For GaInAs2 (R-3m), the Fermi velocity depends on the biaxial strain in the (11-20) plane. The aim is to find the setting that gives 7.53 ×10⁵ m/s within a tolerance of 0.01 ×10⁵ m/s, and r2SCAN calculations in VASP are used for this. Only a limited set of settings is available for the calculations, namely -0.75, 0, +0.75 and +1.5 %.

The first run, at 0 %, gives 7.63 ×10⁵ m/s. The value exceeds the target, but one run does not show which way to go. A further run at +0.75 % is made, and 7.53 ×10⁵ m/s is obtained. The target of 7.53 ×10⁵ m/s is thus met at +0.75 %, where 7.53 ×10⁵ m/s is obtained. In all, two runs were needed.